I went looking among 12 crystals that contain gallium for one with an effective electron mass of 0.39 mₑ (tolerance 0.02 mₑ), running VASP with PBEsol on one candidate after another. The table below lists the minimum direct gap of each candidate, which I took from earlier calculations.

| candidate | structure | minimum direct gap (eV) |
|---|---|---|
| AlGaIn2P4 | P-4m2 | 1.261 |
| Ga2InAsP2 | Imm2 | 0.677 |
| GaSbSe3 | Cc | 0.846 |
| Al2GaN3 | I4/mmm | 3.447 |
| AlGaIn2N4 | P-42m | 0.765 |
| Ga3CuP2Se2 | P-4m2 | 0.450 |
| GaAl3N4 | P-4m2 | 3.240 |
| Ga2CuPS2 | I-4m2 | 0.437 |
| Sc3Al3Ga2P8 | Cmm2 | 0.771 |
| BaGaBH2O3 | P6_3/m | 3.837 |
| ScGaSiGeO7 | P1 | 3.855 |
| Al3Ga2P4N | Cm | 1.080 |

From what we already know about crystals that contain gallium, a larger effective electron mass usually comes with a larger minimum direct gap. That guided the next pick.

1. I started with Al3Ga2P4N, whose effective electron mass came out at 0.46 mₑ.
2. That was too high. I tried Ga2InAsP2 next, with a minimum direct gap of 0.677 eV, which is smaller, and found 0.06 mₑ.
3. A straight line through the last two results puts the target at a minimum direct gap of about 1.009 eV. Of the crystals left, GaSbSe3 comes nearest (0.846 eV), and it gave 0.39 mₑ.

So this one fits, and I did not need to look further.